Which of 11 point defects in crystals that contain gallium has a substitution energy of 1.152 eV, within 0.100 eV? Candidates are calculated one at a time with r2SCAN in the unnamed plane-wave code. The table below collects the change in volume per atom of each candidate, known from previous calculations.

```
candidate   crystal structure                      defect  change in volume (%)
AlGaBAs3                 P3m1  Zn-doped, cell of 54 atoms                 −0.33
GaCuTe2                 I-42d  Pb-doped, cell of 32 atoms                  2.65
GaIn3P4                    Cm  Ti-doped, cell of 32 atoms                 −0.75
AlGa7N8                    Cm   P-doped, cell of 48 atoms                  2.68
Ba5Ga5Sn                P-6m2  As-doped, cell of 44 atoms                 −1.24
AlGa                       Pm  Ge-doped, cell of 32 atoms                  0.54
Nb2GaC               P6_3/mmc  Si-doped, cell of 32 atoms                 −0.52
Al2Ga4P5N                  C2  Si-doped, cell of 36 atoms                 −0.21
Al3GaIn2N6               P3m1  Si-doped, cell of 36 atoms                  4.47
AlGa2As2P                P3m1  Sn-doped, cell of 24 atoms                  2.16
GaCd2CuS4               I-42m  Ag-doped, cell of 40 atoms                  1.44
```

For point defects in crystals that contain gallium, past results show a larger change in volume per atom usually together with a higher substitution energy. Candidates are picked accordingly.

First candidate: Zn-doped AlGaBAs3, with a substitution energy of 0.694 eV. With the value too low, Ge-doped AlGa comes next for its larger change in volume per atom of 0.54 %, and it gives 0.531 eV. So the rule of thumb fails for Ge-doped AlGa, whose result moved away from the target. Other factors besides change in volume per atom are at work, and the search continues. With the value too low, Ag-doped GaCd2CuS4 comes next for its larger change in volume per atom of 1.44 %, and it gives 0.167 eV. Against expectation, Ag-doped GaCd2CuS4 lands further from the target. Clearly change in volume per atom is not the only factor, and the search continues. With the value too low, Pb-doped GaCuTe2 comes next for its larger change in volume per atom of 2.65 %, and it gives 1.142 eV. That matches the target within tolerance, and the search ends with this crystal.